At what biaxial strain in the (0001) plane does the minimum direct gap of NaNbN2 (R-3m) reach 1.18 eV, within 0.01 eV? We answer this with calculations using PBEsol in FLEUR. A relaxation with r2SCAN preceded these calculations and provided the crystal structures. Only the following settings are available for runs: 0, +1, +2 and +3 %.

At 0 %, the starting point, the result is 1.30 eV. The result at the extreme setting exceeds the target, which leaves settings on a single side. Of these, +1 % is the next to run, and it returns 1.26 eV.

If the value changes linearly, the target lies at about +3.0 %. So we take +3 %, the nearest setting, and find 1.18 eV. This result is close enough to the target of 1.18 eV, and we stop here after three runs.

For reference, all runs are collected in the following table in the order they were made.

\begin{tabular}{lr}
\hline
strain (\%) & minimum direct gap (eV) \\
\hline
0 & 1.30 \\
1 & 1.26 \\
3 & 1.18 \\
\hline
\end{tabular}